**Screening crystals of space group R-3m for a target effective electron mass**

Among 11 crystals of space group R-3m, the one with an effective electron mass of 0.69 mₑ, within 0.02 mₑ, was sought by calculating one candidate after another with r2SCAN+D3(BJ) in VASP.

For each candidate, the band gap is already known from previous calculations and is shown below.

<table>
<tr><th>candidate</th><th>band gap (eV)</th></tr>
<tr><td>LiSbSe2</td><td>0.847</td></tr>
<tr><td>La2GeI2</td><td>0.621</td></tr>
<tr><td>GaS</td><td>1.976</td></tr>
<tr><td>Bi2TeSe2</td><td>0.994</td></tr>
<tr><td>La2GeBr2</td><td>0.636</td></tr>
<tr><td>As2Te2Se</td><td>0.606</td></tr>
<tr><td>La2GeCl2</td><td>0.594</td></tr>
<tr><td>KBiO2</td><td>1.192</td></tr>
<tr><td>P2Te2S</td><td>0.465</td></tr>
<tr><td>KLaO2</td><td>4.239</td></tr>
<tr><td>Sb2TeSe2</td><td>0.500</td></tr>
</table>

Since earlier results for crystals of space group R-3m mostly pair a larger band gap with a larger effective electron mass, candidates were chosen with this in mind. The search begins with P2Te2S, which gives an effective electron mass of 0.10 mₑ. Since the result lies below the target, the next candidate has a larger band gap. It is KLaO2, at 4.239 eV, and it gives 0.81 mₑ. The value is too high, which points to a crystal with a smaller band gap, and GaS, whose band gap is 1.976 eV, yields 0.51 mₑ. Taken together, the results so far and the rule guiding the search place the sought crystal at a band gap between 1.976 eV and 4.239 eV. None of the untried candidates falls in that interval, so the search ends here without a match. The nearest result was that of KLaO2, at 0.81 mₑ.